Finding the pressure that gives NaScO2 (I4_1/amd) a chosen change in volume per atom

We want to find the pressure at which the change in volume per atom of NaScO2 (I4_1/amd) comes to −1.3 %, to within 0.2 %, and use PBEsol calculations in SIESTA 5.4.2 for this purpose. The calculations can only be run at the following settings: 1.5, 3, 4.5 and 6 GPa.

Our first run is at 4.5 GPa. It gives −3.4 %.
The result is too low, but from one point we cannot yet see the direction. A second run at 3 GPa gives −2.4 %.
Drawing a straight line through the last two results, we expect the target near 1.4 GPa. We run the closest available setting, 1.5 GPa, and obtain −1.2 %.
The result therefore meets the target of −1.3 % within the tolerance, and we end the search.